This search seeks the pressure for which the band gap of Mg3Al2O6 (R3m) equals 3.90 eV within 0.02 eV. All runs are PBEsol calculations in Quantum ESPRESSO 7.5. Only the settings 0, 4, 8 and 12 GPa are available for calculation.

Starting at 0 GPa, the result is 3.61 eV. At the starting setting, which lies at one end of the range, the value came out too low. All remaining candidates lie on one side of this setting. Of these, 4 GPa was run next. Its result is 3.76 eV.

The last two runs, joined by a straight line, point to about 7.7 GPa. The closest available setting, 8 GPa, gives 3.91 eV. The target is met within the tolerance. The search ends with this run.